## Screening crystals that contain nitrogen for a target bulk modulus

Among 10 crystals that contain nitrogen, which reaches a bulk modulus of 243 GPa to within 7 GPa? UPET calculations with PET-OMAD-S, one candidate at a time, will tell. The formation energy of each candidate is known from earlier calculations:

```
candidate   structure  formation energy (eV/atom)
Ti2VCN2          P3m1                     -1.4490
Al6As5N          P31m                     -0.5169
Ga3InN4         P-43m                     -0.4166
ZrHf2TiN4          Cm                     -1.9353
TaV2N3            R32                     -1.3655
Y2Sc4InN7          Cm                     -1.6674
ZrWN           P4/nmm                     -0.3194
Ga2In2AsN3        R3m                     -0.1066
Hf3CN             R3m                     -1.2484
InBPN            P3m1                     -0.1954
```

Earlier results for crystals that contain nitrogen show that those with a higher formation energy mostly have a lower bulk modulus. This guides the choice of candidates. Starting with ZrWN, the bulk modulus comes out at 173 GPa. Too low, so next comes a crystal with a lower formation energy: Hf3CN, at -1.2484 eV/atom. It gives 177 GPa. The value falls short of the target, so the next candidate has a lower formation energy. ZrHf2TiN4, at -1.9353 eV/atom, gives 239 GPa. The crystal fits the target 243 GPa. The search is finished.